# Mo2Te3Se (P3m1) and biaxial strain in the (0001) plane: a step-by-step search for a wanted density

In this example we want to find the biaxial strain in the (0001) plane at which the density of Mo2Te3Se (P3m1) comes to 7.52 g/cm³, within 0.01 g/cm³. We answer this with calculations using rev-vdW-DF2 in Quantum ESPRESSO. Only -1, -0.5, 0, +0.5 and +1 % are available as settings for the runs, and any answer must be chosen from among them.

Our first calculation, at 0 %, yields 7.45 g/cm³. With a value that is too low, we can use what physics tells us to pick the next setting. In this case stretching a crystal usually lowers its density, which points toward -1 %, and that setting gives 7.57 g/cm³. A straight line through the last two runs reaches the target at about -0.58 %. The nearest setting available is -0.5 %, and it gives 7.51 g/cm³. That result is close enough to the target, 7.52 g/cm³, and the search ends after three runs.